The task: find the biaxial strain in the (111) plane that gives CdTe (rock salt) a density of 7.535 g/cm³, within 0.009 g/cm³. We calculate with PBEsol in GPAW 26.7.0. We can run the calculation only at -1.5, -0.75, 0, +0.75 and +1.5 %.

At 0 % the calculation gives 7.436 g/cm³.

Physics points the way here: stretching a crystal usually lowers its density. With the value too low, we pick -0.75 %. The result is 7.482 g/cm³.

We draw a straight line through the last two results. It hits the target near -1.61 %. We run at -1.5 %, the closest setting, and get 7.529 g/cm³.

Target met: -1.5 % yields 7.529 g/cm³. This takes three runs.